### Search among crystals that contain zirconium for a crystal with a prescribed maximum zone-centre phonon frequency without LO shift

The aim was to identify, among 12 crystals that contain zirconium, a crystal whose maximum zone-centre phonon frequency without LO shift is 228 cm⁻¹ to within 30 cm⁻¹, with each candidate calculated in turn by AM05 in SIESTA.

The following table collects the mean nearest-neighbour distances of the candidates, which are known from earlier calculations.

| candidate | structure | mean nearest-neighbour distance (Å) |
|---|---|---|
| BaZrO3 | cubic perovskite | 2.27 |
| ZrTiH2 | Pmmm | 1.91 |
| ZrN | rock salt | 2.28 |
| KCaZrTaO6 | F-43m | 2.16 |
| Zr2BC | R-3m | 2.36 |
| SrZrN2 | R-3m | 2.36 |
| ZrHfTiSiS8 | I-4 | 2.30 |
| SrZrAg2Sn2 | R3m | 2.81 |
| MgZr2As3Cl | P4/mmm | 2.64 |
| Zr3Ag | Cu3Au type | 3.08 |
| ZrPtGe | half-Heusler | 2.66 |
| Zr2TiNbN4 | Pmmm | 2.20 |

Since earlier results for crystals that contain zirconium show that a larger mean nearest-neighbour distance mostly goes with a lower maximum zone-centre phonon frequency without LO shift, the candidates are chosen with this in mind. The first candidate is Zr2BC, with a calculated maximum zone-centre phonon frequency without LO shift of 613 cm⁻¹. The value lies above the target, and the next candidate, ZrPtGe, has a larger mean nearest-neighbour distance of 2.66 Å. It yields 218 cm⁻¹. As this value agrees with 228 cm⁻¹ within the tolerance, this is the crystal sought, and the search ends here.